# Which pressure brings the density of Pt2Si (I4/mmm) to a set value?

At which pressure does the density of Pt2Si (I4/mmm) reach 14.863 g/cm³, within 0.030 g/cm³? You answer this with optB88-vdW calculations in CP2K 2026.2. Only the settings 0, 2.5, 5 and 7.5 GPa are available for runs.

The search begins at 0 GPa, which gives 14.529 g/cm³.
The current value is too low. From physics we know that pressure raises the density, so 2.5 GPa is the sensible next choice. It yields 14.707 g/cm³.
A straight line through the last two runs reaches the target at about 4.7 GPa. The nearest available setting is 5 GPa, which gives 14.877 g/cm³.
That meets the target within the tolerance. The search ends here, after three runs.